I looked for the biaxial strain in its plane that brings the minimum direct gap of BiSbSe3 (single layer) to 0.760 eV, within 0.010 eV, using PBE in Quantum ESPRESSO. We can only run at 0, +1, +2 and +3 %, which means the closest match among those is the best we can report.

I started at 0 % and got 0.898 eV. Since the first run used an extreme setting and its value was too high, the search can only move one way from there. The next run, with +2 %, gave 0.767 eV. This one is inside the tolerance, which ends the search.